Using PBE in CP2K 2026.2, we looked for the biaxial strain in the (001) plane at which the density of CdS (zinc blende) comes to 4.57 g/cm³, allowing a deviation of 0.01 g/cm³. The available runs are restricted to 0, +1.5, +3 and +4.5 %, and intermediate settings were not computed.

At +3 %, the starting point, the result is 4.51 g/cm³.

Given that stretching a crystal usually lowers its density, a value that is too low points toward +1.5 %, and the run there gave 4.54 g/cm³.

A straight line through the last two runs reaches the target at about 0.0 %. The nearest available setting is 0 %, which gives 4.57 g/cm³.

The result falls within the tolerance, so no further runs are needed. In total the search took three runs.